## Finding the biaxial strain in the (100) plane that gives RhRu (C2/m) a desired Fermi velocity

The question here is at which biaxial strain in the (100) plane the Fermi velocity of RhRu (C2/m) reaches 4.88 ×10⁵ m/s, within 0.02 ×10⁵ m/s. Calculations with PBE in VASP 6.6.1 are used to answer it. Calculations are available only at the following settings: -1.6, -0.8, 0, +0.8 and +1.6 %.

A first calculation at 0 % yields 4.97 ×10⁵ m/s.

Since the result is too high and one point says nothing about the trend, we add a run at -1.6 %. It gives 5.16 ×10⁵ m/s.

A linear estimate from the last two points puts the target near +0.76 %, so we run at +0.8 %, the closest setting, and obtain 4.87 ×10⁵ m/s.

This is within the tolerance, so the search ends here after three runs.